Adjusting pressure to reach a chosen band gap in B4AsP2N (Amm2)

For B4AsP2N (Amm2), I searched for the pressure that brings the band gap to 0.818 eV ± 0.020 eV. All runs used GFN1-xTB in tblite 0.8.0. The available settings are limited to 0, 4, 8 and 12 GPa, and I have no runs at any other value.

I started at 4 GPa and obtained 0.725 eV.
With the value too low and only one run done, I chose 8 GPa as a probe. It gave 0.823 eV.
The result lies within the tolerance of the target, so no further runs are needed.
By interpolation between the runs, the value would equal 0.818 eV at about 7.80 GPa.